**Searching crystals that contain germanium for a target transverse speed of sound**

Which of 8 crystals that contain germanium has a transverse speed of sound of 3.765 km/s, within 0.040 km/s? Candidates are calculated one at a time with Tersoff using LAMMPS 22 Jul 2025.

The following values of the volume per atom were calculated earlier. There is one per candidate.

```
candidate  structure  volume per atom (Å³)
Si11Ge          Pmm2                  20.2
SiGe              Pm                  21.3
SiGe9            R3m                  22.3
SiGe3          P-4m2                  21.9
Si9Ge            I-4                  20.3
Si9Ge            R3m                  20.3
Si7Ge3          Imm2                  20.8
SiGe            P3m1                  21.3
```

Candidates are chosen with one trend in mind. In earlier results for crystals that contain germanium, those with a larger volume per atom mostly show a lower transverse speed of sound.

First, SiGe9 is calculated. It gives 3.378 km/s. The value is too low. The next crystal, SiGe3, has a smaller volume per atom of 21.9 Å³. The result is 3.512 km/s. This lies below the target. Next is SiGe (P3m1), whose volume per atom is smaller, at 21.3 Å³. Its result is 3.769 km/s. This crystal reaches 3.765 km/s within the tolerance. The search stops here.